Among 15 crystals of space group P6_3/mmc, one with a net spin moment per atom of 1.24 μB is wanted, to within 0.04 μB. The net spin moment per atom is obtained for each candidate in turn with PBE, using GPAW 26.7.0.

Earlier calculations provide the mean nearest-neighbour distance of every candidate, as listed in the following table.

| candidate | mean nearest-neighbour distance (Å) |
|---|---|
| Fe3Ge | 2.52 |
| TiCrN2 | 2.08 |
| FeGe | 2.36 |
| FeNiGe | 2.42 |
| KMnI3 | 3.13 |
| VHI | 2.11 |
| V3Ga | 2.64 |
| MnNiGe | 2.45 |
| NaFeSn | 2.83 |
| Zr2Ti | 2.94 |
| MnSi | 2.32 |
| MnGaPt | 2.60 |
| TiZn2 | 2.63 |
| CsCuCl3 | 2.70 |
| InCoNi | 2.53 |

Among crystals of space group P6_3/mmc, a larger mean nearest-neighbour distance has mostly gone with a smaller net spin moment per atom in earlier results, and the choice of candidates is guided by this.

Beginning with NaFeSn, the result is 0.89 μB.

The value is too low. A crystal with a smaller mean nearest-neighbour distance is taken next, MnGaPt (2.60 Å), and gives 1.22 μB.

The crystal sought has therefore been found, after two runs.